Selecting from crystals that contain tellurium by formation energy

Among 9 crystals that contain tellurium, one with a formation energy of −0.74 eV/atom, within 0.04 eV/atom, is sought. Candidates are calculated one at a time with PBE in GPAW.

The table lists the known mean atomic mass of every candidate.

| candidate | mean atomic mass (u) |
|---|---|
| Zr2HfSnTe8 (P2/m) | 125.0 |
| In2Ge2Te4S (Cm) | 101.9 |
| Mg5HgTe6 (P3m1) | 90.6 |
| NbVTe5 (Amm2) | 111.7 |
| Hg2TeSe (Fmmm) | 151.9 |
| Ga2NiTe4 (P-42m) | 101.2 |
| Ti4TeO3 (P-6m2) | 45.9 |
| Mg4Te3Se (P3m1) | 69.9 |
| GeBi2Te2S2 (Imm2) | 115.7 |

The choice is guided by earlier results for crystals that contain tellurium: where the mean atomic mass is higher, the formation energy is mostly higher as well.

The first result, for Hg2TeSe, is 0.08 eV/atom.

This is more than the target, which points toward a lower mean atomic mass. In2Ge2Te4S, with 101.9 u, gives −0.15 eV/atom.

This is above the target. A candidate with a lower mean atomic mass should help, and Mg4Te3Se has one, at 69.9 u. Its result is −0.96 eV/atom.

Linear estimate from the last two results: a mean atomic mass of about 78.6 u. Next is Mg5HgTe6, nearest at 90.6 u, giving −0.76 eV/atom.

The search therefore ends here with the crystal sought.